The aim was to find, among 11 films that contain phosphorus, one whose ionisation energy is 5.34 eV to within 0.02 eV, calculating candidates one after another with PBEsol in SIESTA. All structures were relaxed with PBE before these calculations.

The band gap of every candidate is available from earlier calculations and is collected here.

```
candidate        crystal structure    film  band gap (eV)
HgSnPN(11-20)                 P3m1   3.9 Å            1.4
Ba3ZnP2S(110)               P4/mmm   9.9 Å            0.6
AlGa5P6(010)                    Cm  17.5 Å            1.0
In4P3N(11-20)                  R3m   4.1 Å            1.7
Ga4As3P(11-20)                 R3m   6.0 Å            0.4
Ga3SbAsP(11-20)               P3m1   4.1 Å            1.5
Al3InSb2P2(010)                 Cm   8.4 Å            1.1
Ga2PN(11-20)                  P3m1   3.6 Å            2.2
AlIn4SbP4(010)                  Cm   4.2 Å            1.8
InBPN(11-20)                   R3m   6.8 Å            0.6
GaAlP2(11-20)                 P3m1   7.8 Å            1.7
```

Earlier results for films that contain phosphorus show that those with a larger band gap mostly have a higher ionisation energy, which guides the choice among these candidates. A first calculation for InBPN(11-20) yields an ionisation energy of 4.86 eV. The value is below the target, and the next candidate therefore has a larger band gap. For Al3InSb2P2(010), with 1.1 eV, the result is 5.07 eV. Too low, so a larger band gap was needed next. HgSnPN(11-20), with a band gap of 1.4 eV, yields 4.97 eV. The result for HgSnPN(11-20) moved away from the target, against the rule of thumb, so the band gap is clearly not all that counts. We continued the search nonetheless. Since the result is too low, we chose In4P3N(11-20), whose band gap is larger at 1.7 eV, and obtained 5.36 eV. This lies within the tolerance around the target of 5.34 eV, so this crystal is the one sought, found after four runs.